Find one of 14 crystals that contain tantalum whose density of states near the Fermi level is 0.89 states/eV per atom, within 0.03 states/eV per atom. You compute the candidates one after another using MS2 in GPAW.

The following table shows, for each candidate, the volume per atom that earlier calculations report.

| candidate | structure | volume per atom (Å³) |
|---|---|---|
| TaN | WC type | 10.672 |
| TaS | WC type | 15.200 |
| TaP | rock salt | 15.935 |
| ZrTaGe2 | Pmm2 | 17.683 |
| TaCu2Ru | P4/mmm | 13.387 |
| TaP | WC type | 15.668 |
| TiTaSi | half-Heusler | 19.073 |
| TaC | zinc blende | 13.836 |
| TaPt | P4/mmm | 15.812 |
| Ta4NbVC4 | C2/m | 12.227 |
| TaVC2 | P-6m2 | 10.009 |
| TaCo2Ir | P4/mmm | 12.694 |
| TaW | R-3m | 16.957 |
| TaW | Cmmm | 16.440 |

Earlier results for crystals that contain tantalum show that a larger volume per atom mostly goes with a higher density of states near the Fermi level. We use this to choose the next candidate.

TaW (Cmmm) comes first, with a density of states near the Fermi level of 0.71 states/eV per atom. Since the value falls short of the target, ZrTaGe2 comes next, with a larger volume per atom of 17.683 Å³. It gives 0.45 states/eV per atom. ZrTaGe2 goes against the rule of thumb and takes the value further from the target. Clearly the volume per atom alone does not decide, and you carry on. Since the value falls short of the target, TiTaSi comes next, with a larger volume per atom of 19.073 Å³. It gives 0.91 states/eV per atom. The value is close enough to 0.89 states/eV per atom, so this crystal is the answer.